# Finding the pressure that gave SiGeO4 (P2_12_12) a set lattice parameter c

The question was at which pressure the lattice parameter c of SiGeO4 (P2_12_12) came to 5.2013 Å, within 0.0020 Å. This was answered by PET-OMAD-S calculations in UPET. The runs were limited to 0, 2, 4 and 8 GPa. No other settings were possible.

The first run, at 2 GPa, gave 5.1898 Å.

The value so far was too low. Since pressure usually shortens the lattice parameters, the next run used 0 GPa, on the side this pointed to, and gave 5.2023 Å.

The result lay within the tolerance, so the search stopped there.